The question addressed here is at which biaxial strain in the (001) plane the volume per atom of Ba2Cd2BiAsF2 (P4mm) reaches 25.69 Å³, within 0.02 Å³, and it is answered by PBE calculations in the unnamed code. Calculations are available only at -1, -0.5, 0, +0.5 and +1 %, so the answer can be given only in terms of these settings.

At 0 %, the initial run produces 25.81 Å³.
The present value is too high. Given that stretching a crystal usually gives it more volume, the appropriate step is towards -1 %, and the run at that setting returned 25.59 Å³.
A straight line through the last two runs reaches the target at about -0.55 %. The nearest available setting is -0.5 %, which gives 25.70 Å³.
No further calculation is required, as this result already lies within the tolerance.